**Search among crystals that contain ruthenium for a target basal-plane Drude plasma energy**

Which of 12 crystals that contain ruthenium has a basal-plane Drude plasma energy of 6.28 eV, within 0.20 eV? The basal-plane Drude plasma energy is calculated for one candidate at a time with PBE in VASP. The Fermi velocity of each candidate is known from previous calculations:

| candidate | mean Fermi velocity (×10⁵ m/s) |
|---|---|
| CoRu2Mo (P-6m2) | 3.527 |
| TaNi2Ru (P4/mmm) | 2.444 |
| TaCo2Ru (P4/mmm) | 3.149 |
| CoNiRu (P3m1) | 2.863 |
| CoCuRu (I4mm) | 2.862 |
| PtRhRu2 (P4mm) | 4.657 |
| TaCu2Ru (P4/mmm) | 3.480 |
| RhRu (P-3m1) | 4.329 |
| CoRu2 (CdI2 type) | 3.728 |
| Co2IrRu (P4/mmm) | 3.938 |
| TiCoCuRu (P4mm) | 2.190 |
| Co3Ru (P-6m2) | 2.805 |

The choice follows a trend seen in earlier results for crystals that contain ruthenium: where the Fermi velocity is higher, the basal-plane Drude plasma energy is mostly higher.

Run 1 is TaCo2Ru. Its basal-plane Drude plasma energy is 4.82 eV.

Too low. The next choice is Co2IrRu, whose Fermi velocity is higher at 3.938 ×10⁵ m/s. It yields 7.40 eV.

Linear estimate: Fermi velocity about 3.595 ×10⁵ m/s. Nearest remaining candidate: CoRu2Mo, at 3.527 ×10⁵ m/s. Result: 6.34 eV.

It matches the target of 6.28 eV. Search complete after three runs.